## The volume per atom of crystals of space group P2/m that contain sulfur: a search for a given value

The question was which of 12 crystals of space group P2/m that contain sulfur had a volume per atom of 22.3 Å³, within 0.4 Å³. The volume per atom was calculated for one candidate at a time with PET-OMAD-S in UPET 0.3.1. The search made use of the mean atomic mass, known for every candidate, as listed in the following table.

| candidate | mean atomic mass (u) |
|---|---|
| PtSnS4 | 73.7 |
| Li2ScNbS4 | 35.0 |
| MgSnPb4S6 | 97.0 |
| PtSnTe2S2 | 105.5 |
| Cd8Se5S3 | 86.9 |
| Pb8Se5S3 | 134.3 |
| Mg2ZnCu3S6 | 41.4 |
| TaVS5 | 56.0 |
| Mg2ZnCd3S6 | 53.6 |
| NaScTeS | 56.9 |
| Sn4Te2SeS | 105.1 |
| Mg2ZnGe3S6 | 43.7 |

In selecting candidates, I relied on the trend found earlier for crystals of space group P2/m that contain sulfur: those with a higher mean atomic mass mostly showed a larger volume per atom.

First, Sn4Te2SeS was calculated, with a result of 27.9 Å³. The value exceeded the target, and NaScTeS, whose mean atomic mass of 56.9 u was lower, was calculated next. It gave 22.1 Å³. This crystal therefore matched the target of 22.3 Å³, and the search was complete after two runs.